I searched 12 crystals of three elements for a Young's modulus of 32.69 GPa, allowing 4.00 GPa. The calculations were made with r2SCAN+SOC in the unnamed plane-wave code, one candidate after another.

The following table gives the volume per atom of the candidates, taken from earlier calculations.

\begin{tabular}{lr}
\hline
candidate & volume per atom (Å³) \\
\hline
Cs2SnBr6 (Fm-3m) & 36.822 \\
Ga3In2Sb5 (C2) & 31.261 \\
Cs2SnCl6 (Fm-3m) & 31.988 \\
Al4PN3 (P-43m) & 12.600 \\
TiSiO4 (C2) & 17.499 \\
PdMoSi2 (P4/mmm) & 13.903 \\
ZnHg2Te3 (C2) & 30.775 \\
Ga3In2As5 (C2) & 24.879 \\
Ga7Sb3P4 (R3) & 23.536 \\
AlIn2Sb3 (P-3m1) & 26.648 \\
Sr3BiP (Pm-3m) & 38.245 \\
Y2InPb5 (I4/mmm) & 27.927 \\
\hline
\end{tabular}

Earlier results for crystals of three elements show that those with a larger volume per atom mostly have a lower Young's modulus. I used this to guide the choice of candidates.

For AlIn2Sb3, the first candidate, the result was 48.18 GPa. That is too high, so I took a crystal with a larger volume per atom next: Y2InPb5, with a volume per atom of 27.927 Å³. It gave 38.39 GPa. This value is too high. A larger volume per atom was called for, so I chose ZnHg2Te3, at 30.775 Å³, which gave 32.59 GPa. This crystal is therefore the one sought, found after three runs.